A defect formation energy of 0.313 eV is wanted, within 0.040 eV. The candidates are 8 lithium interstitials in crystals that contain arsenic. Each is calculated in turn, with SevenNet-0 in SevenNet 0.13.0.

The maximum shift of a host atom of each candidate is known from earlier calculations. The values are listed below.

```
candidate,crystal structure,defect,max. shift of a host atom (Å)
YAs,rock salt,"Li interstitial, cell of 33 atoms",0.206
AlInAs2,P-4m2,"Li interstitial, cell of 33 atoms",0.064
Cd3As2,P4_2/nmc,"Li interstitial, cell of 41 atoms",0.162
ZnSiAs2,I-42d,"Li interstitial, cell of 33 atoms",0.061
ScAs,rock salt,"Li interstitial, cell of 33 atoms",0.257
In2AsP,R3m,"Li interstitial, cell of 29 atoms",0.065
MgSiAs2,R-3m,"Li interstitial, cell of 53 atoms",0.297
InB2AsP2,I-4m2,"Li interstitial, cell of 31 atoms",0.261
```

The choice is guided by earlier results for lithium interstitials in crystals that contain arsenic. In these, a larger maximum shift of a host atom mostly went with a higher defect formation energy.

1. The search begins with the Li interstitial in Cd3As2. It gives -1.075 eV.
2. This is too low. So a crystal with a larger maximum shift of a host atom is taken next: the Li interstitial in MgSiAs2, with 0.297 Å. It gives 0.308 eV.

This crystal is accordingly the one looked for, and no further crystals are examined.